Our task is to find the biaxial strain in the (001) plane that brings the density of BeSe (zinc blende) to 4.352 g/cm³, within 0.006 g/cm³. Each trial is a calculation with PBEsol, run in VASP. The choice is restricted. Runs are possible at -2.25, -1.5, -0.75 and 0 %, and not at values in between.

The first run, at 0 %, gives 4.317 g/cm³.

Here the result is too low. Since stretching a crystal usually lowers its density, we can tell where to look rather than guess. The next run uses -0.75 %, and it yields 4.356 g/cm³.

We are now within the tolerance, and the search is complete.

An interpolation between the runs puts the exact value of 4.352 g/cm³ at about -0.673 %.